Search over strain along [1-100] under uniaxial stress for a given maximum atomic spin moment of Fe2TeSe (P-6m2)

This part of the data set records a search for the strain along [1-100] under uniaxial stress that brings the maximum atomic spin moment of Fe2TeSe (P-6m2) to 1.62 μB, to within 0.01 μB, using calculations with PBEsol in VASP. Runs can be carried out at -3, -1.5, 0, +1.5 and +3 % and at no other settings.

At 0 %, the starting point, the calculation yields 1.67 μB. Being too high, this first value calls for a second run to find the direction. At -1.5 % the result is 1.63 μB. This is within the tolerance of the target, so the search ended here after two runs.